The strain along [1-100] under uniaxial stress is sought at which the transverse strain of ScAlN2 (R3m) comes to 0.45 %, to within 0.05 %. Runs use PBEsol with Quantum ESPRESSO. The entries for this crystal cover -1.6, -0.8, +0.8 and +1.6 % and no other settings.

The first run, at -0.8 %, gives 0.23 %. So far the value is too low. It is known that a crystal that is stretched in one direction usually shrinks across it. Accordingly -1.6 % is tried next and yields 0.47 %.

This is within the tolerance of the target, and the search ends after two runs. Exactly 0.45 % would lie at about -1.533 %, interpolated between the runs.